### Screening films that contain boron for a target work function

Which of 11 films that contain boron has a work function of 4.65 eV, within 0.05 eV? To find out, the work function is calculated with PBEsol in the unnamed plane-wave code, one candidate at a time. The table shows the mean nearest-neighbour distance for every candidate, taken from earlier calculations.

| candidate | crystal structure | film | mean nearest-neighbour distance (Å) |
|---|---|---|---|
| VB2(10-11) | – | 8 Å, V at the surface | 1.87 |
| W2Mo5B14(11-20) | – | 11 Å, W at the surface | 1.94 |
| Fe2CoNiB2(110) | Fmm2 | 3.6 Å | 1.96 |
| Co3B(001) | Pnma | 6.5 Å | 1.96 |
| WB3(10-10) | R-3m | 6.0 Å | 1.80 |
| NbB2(10-11) | P6/mmm | 8.3 Å | 1.95 |
| Ni2B(100) | I4/mcm | 7.4 Å | 2.00 |
| ThReB4(010) | Cmmm | 9.5 Å | 2.01 |
| Zr2Hf5B14(10-11) | – | 15 Å, Zr at the surface | 2.01 |
| FeCoB(110) | Fmmm | 3.6 Å | 1.96 |
| TiB2(10-11) | P6/mmm | 8.1 Å | 1.91 |

A pattern from earlier results for films that contain boron helps here: those whose mean nearest-neighbour distance is larger mostly have a work function that is smaller.

The first candidate is ThReB4(010), with a work function of 3.16 eV.

The value is below the target, so the next choice is VB2(10-11), with a smaller mean nearest-neighbour distance of 1.87 Å, and it gives 4.72 eV.

The result is too high. Aiming lower, we pick a candidate with a larger mean nearest-neighbour distance, namely TiB2(10-11) with 1.91 Å, and obtain 4.64 eV.

The value lies within the tolerance, which makes this crystal the answer to the search.